Matching a wanted defect formation energy within germanium vacancies in crystals that contain nitrogen

I searched 8 germanium vacancies in crystals that contain nitrogen for a defect formation energy of 8.45 eV, with a tolerance of 0.20 eV, calculating one candidate at a time with PBEsol in Quantum ESPRESSO.

For each candidate, the outward shift of the neighbours is known from earlier calculations and is shown below.

```
candidate    crystal structure                                      defect  mean outward shift of neighbours (Å)
Zn3Al2Ge3N8               Cmm2  Ge vacancy (site 2 of 2), cell of 31 atoms                                  0.55
Si2GeN4                     Cc                Ge vacancy, cell of 27 atoms                                  0.02
Si3Ge3N8                   P-6                Ge vacancy, cell of 27 atoms                                  0.04
ZnGeN2                     R3m                Ge vacancy, cell of 27 atoms                                  0.29
Ge2SiN4                  I-42d                Ge vacancy, cell of 27 atoms                                  0.05
Ge3Sn3N8                    Pm  Ge vacancy (site 1 of 3), cell of 27 atoms                                  0.03
SiGe5N8                  F-43m  Ge vacancy (4-fold site), cell of 27 atoms                                  0.21
Si2Ge3SnN8                Imm2  Ge vacancy (6-fold site), cell of 27 atoms                                  0.14
```

In earlier results for germanium vacancies in crystals that contain nitrogen, the ones with a larger outward shift of the neighbours mostly had a lower defect formation energy, which is what I used here. The first run, on the Ge vacancy in Si2GeN4, gives 8.66 eV. This is too high, so a crystal with a larger outward shift of the neighbours is next: the Ge vacancy in Si3Ge3N8, with 0.04 Å. It gives 9.44 eV. That result for the Ge vacancy in Si3Ge3N8 goes against the trend, so the outward shift of the neighbours alone doesn't decide it. I continued from this point. Since the value is too high, the next choice is the Ge vacancy in Si2Ge3SnN8, whose outward shift of the neighbours is larger at 0.14 Å. The result is 7.72 eV. Fitting a straight line to the last two results, the target should be at an outward shift of the neighbours of roughly 0.10 Å. The closest remaining candidate is the Ge vacancy in Ge2SiN4 (0.05 Å), which gives 8.46 eV. So this is the crystal I was looking for.